I search for the strain along [1-100] under uniaxial stress that gives Ga3AlAs4 (R3m) a density of 4.841 g/cm³, within 0.004 g/cm³. The runs use PET-MAD-S 1.6 in UPET. I can run the calculations at -1, 0, +1 and +2 % and at no other settings.

At 0 %, the first run comes out at 4.870 g/cm³. At this point the result is too high, and stretching a crystal usually lowers its density. That points to +1 %, and the run there gives 4.843 g/cm³. This meets the target 4.841 g/cm³ within the tolerance, so no further runs are needed.